One at a time, 16 crystals that contain fluorine are calculated with HSE06@PBE in GPAW until one shows a minimum direct gap of 5.138 eV, within 0.300 eV. The crystal structures had been relaxed with rev-vdW-DF2 before these calculations.

Already known for each candidate is the mean atomic mass, given in the following table.

| candidate | mean atomic mass (u) |
|---|---|
| SiSnTe2F2 (Pmn2_1) | 73 |
| ZnSiF6 (P4/mmm) | 26 |
| SiSnSe2F2 (Pmn2_1) | 57 |
| PbF2 (Pnma) | 82 |
| HF (Cmc2_1) | 10 |
| BaGeF4 (P4/nmm) | 48 |
| TlF (P4/nmm) | 112 |
| BePbF4 (Pnma) | 49 |
| LiF (I4/mmm) | 13 |
| IF3 (Cmc2_1) | 46 |
| Sn2PF (Pmn2_1) | 72 |
| WO2F2 (Pmc2_1) | 51 |
| Sn2OF2 (C2/m) | 58 |
| BrF3 (Cmc2_1) | 34 |
| MoSiN2F4 (Amm2) | 29 |
| GeF2 (P2_12_12_1) | 37 |

Earlier results for crystals that contain fluorine show that those with a higher mean atomic mass mostly have a smaller minimum direct gap, which guides the choice among these candidates.

Calculated first, IF3 gives 3.339 eV.

Too low a result calls for a lower mean atomic mass, and ZnSiF6, with 26 u, gives 5.411 eV.

The crystal thus meets the target within the tolerance, and the search ended.